**Finding a chosen change in volume per atom among erbium-doped crystals**

Here we look for a crystal among 11 erbium-doped crystals with a change in volume per atom of 2.776 %, within 0.100 %, calculating the change in volume per atom with PET-OMat-S in UPET 0.3.1 candidate by candidate.

The distance to the site's neighbours of each candidate comes from earlier calculations and is collected in the following table.

| candidate | crystal structure | defect | mean distance to neighbours (Å) |
|---|---|---|---|
| Al3InO6 | R3 | Er-doped, cell of 40 atoms | 2.250 |
| LaAlO3 | R-3c | Er-doped, cell of 40 atoms | 2.657 |
| InP | zinc blende | Er-doped, cell of 32 atoms | 2.677 |
| GaAs | I-4m2 | Er-doped, +3% biaxial strain in the (001) plane, cell of 32 atoms | 2.732 |
| TiSi3O8 | P2/m | Er-doped, cell of 48 atoms | 2.139 |
| Sc2AlInO6 | R3 | Er-doped, cell of 40 atoms | 2.249 |
| SiO2 | P3_221 | Er-doped, cell of 27 atoms | 2.101 |
| TiO2 | Pnma | Er-doped, cell of 24 atoms | 2.152 |
| HfSnO4 | P-42_1m | Er-doped, cell of 24 atoms | 2.219 |
| IrO2 | P4_2/mnm | Er-doped, cell of 24 atoms | 2.155 |
| ZnSnP2 | I-42d | Er-doped, cell of 32 atoms | 2.653 |

The choice here is guided by earlier results for erbium-doped crystals, where a larger distance to the site's neighbours has mostly come with a smaller change in volume per atom.

A first calculation for Er-doped HfSnO4 yields a change in volume per atom of 2.535 %. Since the result is below the target, a crystal with a smaller distance to the site's neighbours comes next. Er-doped TiO2, at 2.152 Å, gives 2.166 %. With Er-doped TiO2, the result went the wrong way. The distance to the site's neighbours alone does not decide the outcome, and the search carries on. To bring the value up, a crystal with a smaller distance to the site's neighbours is needed. Er-doped SiO2, with a distance to the site's neighbours of 2.101 Å, gives 7.622 %. The last two results, joined by a straight line, suggest a distance to the site's neighbours of about 2.146 Å. Next is therefore Er-doped TiSi3O8, at 2.139 Å, the nearest remaining candidate, giving 2.747 %. This crystal is within the tolerance, and the search is complete.